This part searches for a value of the biaxial strain in the (0001) plane that brings the strain normal to the plane of Li2TaNbO6 (R3) to -0.838 %. Results within 0.100 % count as a match. The method is PBEsol, and the program is VASP 6.6.1. The set of possible settings is -2, -1, +1 and +2 %, and no others can be run.

I started at +1 %. This gives -0.582 %. So far the result is too high. Since a crystal that is stretched in a plane usually gets thinner across it, the next setting should be +2 %. The run with +2 % gives -1.131 %. No setting meets the target of -0.838 %. It falls between the results for +1 % and +2 %, which are neighbours. Both results miss the tolerance. The best choice is +1 %, which gives -0.582 %. Linear interpolation puts the target at about +1.5 %.